Finding a match in volume per atom among crystals that contain zinc

Here's a search through 10 crystals that contain zinc for a volume per atom of 13.93 Å³ (tolerance 0.70 Å³). Each volume per atom is a PET-OMat-S+D3(BJ) calculation in UPET, done one candidate at a time.

Known mean atomic mass for all candidates:

```
candidate,structure,mean atomic mass (u)
ZnSnO2,Pm,54
Zn3GaInO6,R3m,43
Mg3ZnO4,P4/mmm,25
ZnCdAs2S6,C2,52
MgZn2HgSe2S2,P1,72
Zn10TeSe3S6,P1,61
Y2ZnS4,spinel,53
Zn2CdTe2Se,P3m1,96
HgZnTe2,P3m1,130
ZnPbP2,I-42d,84
```

What helps here is that, in earlier results for crystals that contain zinc, a higher mean atomic mass has mostly come with a larger volume per atom. So the mean atomic mass can guide which one to check. Y2ZnS4 comes first, at 23.08 Å³. That's above the target. Next is Mg3ZnO4, whose mean atomic mass is lower at 25 u, and it gives 9.51 Å³. The linear estimate from the last two results is a mean atomic mass of about 34 u. Zn3GaInO6 comes closest among those left, with 43 u, and gives 12.06 Å³. That's below the target. Next is ZnCdAs2S6, whose mean atomic mass is higher at 52 u, and it gives 21.70 Å³. After four runs, I have to report that the search came up empty. The results and the search rule both point to a mean atomic mass somewhere between 43 u and 52 u, and there's no untried candidate in that interval. Zn3GaInO6's value of 12.06 Å³ was the nearest we got.